### Thickness of a film with (11-20) faces as a means of setting the mean nearest-neighbour distance of MgZn3S4 (P3m1)

Using UPET at the PET-MAD-S 1.6 level, we search for the thickness of a film with (11-20) faces at which MgZn3S4 (P3m1) attains a mean nearest-neighbour distance of 2.304 Å, to within 0.002 Å. The settings considered here are limited to 3.8, 5.7, 7.7 and 9.6 Å.

At 5.7 Å, the first run returns 2.288 Å. The value so far is below the target. To establish the direction of change, a second run is made at 9.6 Å, returning 2.305 Å. The result agrees with 2.304 Å to within the tolerance, so the search ends here, after two runs in total.